# Candidate crystals that contain oxygen for a prescribed effective electron mass

We seek a crystal with an effective electron mass of 0.6 mₑ, within 0.1 mₑ, among 10 crystals that contain oxygen. Each candidate is calculated in turn with revPBE+D3, using SIESTA 5.4.2.

The starting point is the minimum direct gap of each candidate, taken from earlier calculations. The table lists them.

| candidate | structure | minimum direct gap (eV) |
|---|---|---|
| Na2CO3 | C2/m | 4.201 |
| Li2CO3 | P6_3/m | 5.417 |
| AlInO3 | Cm | 1.944 |
| GeSnO4 | I4_1md | 0.362 |
| NaInO2 | R-3m | 2.046 |
| LiO | P6_3/mmc | 2.110 |
| Mg6ZnCdO8 | Cmmm | 2.006 |
| In4GeO8 | C2/m | 0.987 |
| Sr2CaO3 | P-3m1 | 3.606 |
| Al4GeO8 | C2/m | 3.729 |

Among crystals that contain oxygen, the minimum direct gap and the effective electron mass mostly rise together, according to earlier results. The search uses this relation.

Mg6ZnCdO8 is calculated first. The result is 0.3 mₑ. Since the result is too low, a candidate with a larger minimum direct gap is chosen. Sr2CaO3 has a minimum direct gap of 3.606 eV and gives 0.5 mₑ. It meets the target of 0.6 mₑ within the tolerance. The search ends after two runs.